The transverse speed of sound of crystals that contain copper and the closest match to a target

Of 13 crystals that contain copper, one is sought whose transverse speed of sound comes to 1.03 km/s, within 0.10 km/s. Each candidate is calculated in turn with SevenNet-0 in SevenNet. The mean atomic mass of the candidates, known in advance, is listed below.

```
candidate,mean atomic mass (u)
Co2CuAg (P-6m2),72
MgCuO2 (Pm),30
Mg5CuO6 (C2/m),23
Cu4SiGeO8 (I-4m2),34
ScCu (CsCl type),54
InCu4Ag (F-43m),79
Sr2CuTeO6 (I4/m),46
Cu5Pb2O6 (P-31m),64
CuAuSn8 (C222),121
NiCu2Ag (P4mm),73
Ti2CuMo9 (C2/m),85
AlCuO2 (R-3m),31
Cu4SiGeTe6 (Cm),93
```

Among crystals that contain copper, a higher mean atomic mass has mostly gone with a lower transverse speed of sound in earlier results, and the search uses this as a guide.

The first candidate is Cu4SiGeTe6, with a transverse speed of sound of 1.22 km/s. The result is too high. A crystal with a higher mean atomic mass follows, CuAuSn8 at 121 u, and gives 0.97 km/s. The result lies within the tolerance, so this crystal is the one sought. The search took two runs.